**Selecting one of the crystals that contain lithium by its elastic constant C33**

Among 13 crystals that contain lithium, we look for an elastic constant C33 of 56.6 GPa. A deviation of up to 9.0 GPa is accepted. Candidates are calculated one by one with PBE, using the unnamed code.

We already know the volume per atom of every candidate from earlier calculations. Here they are.

```
candidate,volume per atom (Å³)
LiBiTe2 (R-3m),30.00
LiInTeSe (P3m1),24.94
Na4LiF5 (I4/mmm),12.22
LiNbO3 (R3c),10.90
Li4CdP2 (R-3m),19.19
LiAlO2 (R-3m),8.27
LiY2Si2 (P4/mbm),21.41
Li2TaNbO6 (R-3),10.85
LiAgS (I4/mmm),23.09
CaLiAs (P-62m),21.07
SrLiN (P4_2/mmc),18.22
NaLiTaNbO6 (R3),11.69
LiRh2Si2 (P4/mbm),13.64
```

For crystals that contain lithium, a larger volume per atom mostly means a lower elastic constant C33. We use this to choose the next candidate.

For Li2TaNbO6, the first candidate, the elastic constant C33 is 275.0 GPa. This is too high. So the next crystal should have a larger volume per atom. We take LiInTeSe, with volume per atom 24.94 Å³. It gives 52.5 GPa. This crystal meets the target of 56.6 GPa. The search ends after two runs.